The aim was to find which of 13 crystals that contain molybdenum has a minimum direct gap of 1.302 eV to within 0.040 eV. Candidates were calculated one after another with GPAW 26.7.0 at the r2SCAN level. The atomic positions and cell parameters had been optimized with r2SCAN+D3(BJ) before these calculations were performed. The candidates are listed below together with their known mean atomic mass.

| candidate | structure | mean atomic mass (u) |
|---|---|---|
| MoTeS | P6_3mc | 85.2 |
| WMoSe3S | Pm | 91.5 |
| Mo2TeSeS2 | P3m1 | 77.1 |
| W3MoS8 | R3m | 75.3 |
| MoS2 | P6_3/mmc | 53.4 |
| MoSnS4 | P-6m2 | 57.1 |
| Mo2SeS3 | Pm | 61.2 |
| MoSe2 | P6_3/mmc | 84.6 |
| MoO3 | Ama2 | 36.0 |
| MoTeSe | P-3m1 | 100.8 |
| W2Mo2Te5S3 | Pm | 107.8 |
| MoSeS | Pm | 69.0 |
| WMoTeSe3 | P3m1 | 107.4 |

Among crystals that contain molybdenum, a higher mean atomic mass has been found in earlier results to go mostly with a smaller minimum direct gap, and the selection was guided accordingly. The calculation for MoSe2, chosen as the first candidate, yielded 1.486 eV. A crystal with a higher mean atomic mass was required, since the result was too high. For MoTeS, with 85.2 u, the calculation yielded 1.460 eV. Since the value exceeded the target, WMoSe3S, with a higher mean atomic mass of 91.5 u, was calculated next, yielding 1.390 eV. According to a linear estimate, the target corresponded to a mean atomic mass of about 99.4 u. The next candidate was MoTeSe (100.8 u), which gave 1.296 eV. Since this result lies within the tolerance, the search was concluded with this crystal.